Calculations with PET-OMat-S in UPET are used to search 12 crystals with the zinc-blende structure. The target is a maximum zone-centre phonon frequency without LO shift of 173.5 cm⁻¹, with a tolerance of 10.0 cm⁻¹. One candidate is calculated at a time.

Below, the candidates appear with their known mean atomic mass.

| candidate | mean atomic mass (u) |
|---|---|
| TaGe | 126.8 |
| SiSn | 73.4 |
| ZnO | 40.7 |
| ZnS | 48.7 |
| SnC | 65.4 |
| NiN | 36.4 |
| GaGe | 71.2 |
| MgO | 20.2 |
| InSb | 118.3 |
| MnTe | 91.3 |
| InP | 72.9 |
| SiPb | 117.6 |

Earlier results suggest a rule that holds for crystals with the zinc-blende structure. Where the mean atomic mass is higher, the maximum zone-centre phonon frequency without LO shift is mostly lower. We follow this rule in choosing candidates.

A first calculation, for ZnS, gives a maximum zone-centre phonon frequency without LO shift of 259.6 cm⁻¹.

The result lies above the target. We therefore turn to a crystal with a higher mean atomic mass: InP, at 72.9 u. Its value is 283.8 cm⁻¹.

Contrary to the guide, InP took us further from the target. Evidently the mean atomic mass does not decide everything. We go on. Since the result is too high, the next candidate has a higher mean atomic mass. We choose MnTe (91.3 u) and obtain 171.7 cm⁻¹.

The search is complete after three runs. This is the crystal sought.